Finding the strain along [001] under uniaxial stress at which TlBr (rock salt) reached a chosen volume per atom

I wanted to know at which strain along [001] under uniaxial stress the volume per atom of TlBr (rock salt) would come to 35.5 Å³, within 0.1 Å³. This was worked out with PET-OMAD-S calculations in UPET. For this question, the available settings were -1.2, 0, +1.2 and +2.4 %, and each run used one of these values.

The search began at 0 %, with a result of 35.2 Å³.

At this point the value was too low. From physics, stretching a crystal usually gives it more volume. Following this, +2.4 % was run next and gave 35.9 Å³.

A straight line through the last two runs reached the target at about +1.0 %. The nearest available setting was +1.2 %, which gave 35.5 Å³.

Since this lay within the tolerance, no further runs were needed, and three runs had been made in total.